### Adjustment of strain along the line at right angles to a shortest lattice vector under uniaxial stress for a prescribed band gap of WTeSe (single layer)

Calculations with GLLB-SC in GPAW were used to determine the strain along the line at right angles to a shortest lattice vector under uniaxial stress at which the band gap of WTeSe (single layer) reaches 1.834 eV, within 0.010 eV. Relaxation of the crystal structures had been carried out with PBEsol in advance. No settings other than -1, 0, +1 and +2 % were considered in the calculations.

The first run, at 0 %, gives 1.995 eV. This is too high, and the direction cannot be told from one run, so a second run is made at −1 %, giving 2.041 eV. The last step went the wrong way, so +1 %, on the other side, is taken next. It gives 1.913 eV. A linear estimate through the last two results gives about +2.2 %. The closest available setting, +2 %, is used next and yields 1.835 eV. The deviation from the target is within the tolerance. The search was therefore closed.